# Choice of a crystal with a prescribed effective electron mass from crystals that contain phosphorus

To find which of 9 crystals that contain phosphorus has an effective electron mass of 0.042 mₑ within 0.010 mₑ, I calculated the candidates one by one using the unnamed plane-wave code at the PBE level.

Earlier calculations give the band gap for every candidate, as shown below.

```
candidate         band gap (eV)
Ba2SbPO6 (Fm-3m)            1.9
Li2TaPO6 (R3)               3.6
AlIn3P4 (Amm2)              0.9
GaIn4P5 (R3m)               0.4
Al4In2As5P (Cm)             1.1
Ga5As2P3 (R3m)              0.9
InPO4 (Cmmm)                0.8
AlGaAsP (R3m)               1.1
AlBSbP (P3m1)               0.7
```

In earlier results for crystals that contain phosphorus, those with a larger band gap mostly had a larger effective electron mass. I relied on this when choosing the next candidate.

A first calculation for AlIn3P4 gave 0.085 mₑ.

To bring the value down, I chose InPO4, whose band gap is smaller at 0.8 eV. Its result was 0.224 mₑ.

Contrary to the rule, InPO4 took the value further from the target, which shows that the band gap alone does not decide. With the result too high, a smaller band gap was called for, and GaIn4P5 (0.4 eV) came next, giving 0.046 mₑ.

This crystal is the one that was sought, and the search ended after three runs.